At which biaxial strain in the (100) plane does the volume per atom of Y2Si2O7 (C2/m) come to 13.054 Å³, within 0.030 Å³? This question is answered here with PBE calculations in VASP. Only the settings -1.6, -0.8, 0, +0.8 and +1.6 % were available for the runs.

I started with a run at +1.6 %, which gives 13.572 Å³. It is known that stretching a crystal usually gives it more volume. As the current value was too high, this pointed towards 0 %, and that run returned 13.324 Å³.

The last two runs give a straight line that meets the target at roughly -1.74 %, and the run at the closest available setting, -1.6 %, gives 13.072 Å³. Since this result lies within the tolerance, the search was complete after three runs.